## A chosen change in volume per atom for Cd2GeSnO6 (R3), reached by varying the pressure

The aim is to find the pressure at which Cd2GeSnO6 (R3) has a change in volume per atom of −8.3 %, to within 0.3 %. The runs use PBE in VASP 6.6.1. Calculations can be done at 4, 8, 12 and 16 GPa and at no other setting.

A first run at 8 GPa comes out at −4.9 %. The value is above the target. To see which way the setting acts, we try 12 GPa and get −6.7 %. Going by a straight line through the last two results, the target should be near 15.6 GPa. At 16 GPa, the nearest setting, we get −8.3 %. This meets the target, and we stop.